At which biaxial strain in the (001) plane does the density of Rb2Se (antifluorite) equal 3.233 g/cm³, within 0.004 g/cm³? Calculations with r2SCAN in GPAW settle it. The search is limited to -0.75, 0, +0.75 and +1.5 %. Runs cannot be made at any other setting.

At 0 %, the first calculation gives 3.202 g/cm³.

So far the result is too low. Since stretching a crystal usually lowers its density, the search moves to −0.75 %. That run gives 3.231 g/cm³.

The target is met. The search ends here, after two runs.